The uniaxial stress of Zn4SiGe3N8 (P1) as a function of strain along [010] under uniaxial stress

For Zn4SiGe3N8 (P1), we need the strain along [010] under uniaxial stress at which its uniaxial stress comes to -2.5 GPa within 0.5 GPa. We find it with r2SCAN+D3(BJ) runs in the unnamed code. Only the settings -2.4, -1.2, +1.2 and +2.4 % are available for runs.

We start at +1.2 % and obtain 2.4 GPa. Next comes -2.4 %, chosen because more stretching needs more tensile stress and the value so far is too high. This run gives -4.7 GPa. Drawing a straight line through the last two points puts the target near -1.3 %. We run the closest available setting, -1.2 %, and get -2.3 GPa. The target of -2.5 GPa is thus met within the tolerance after three runs.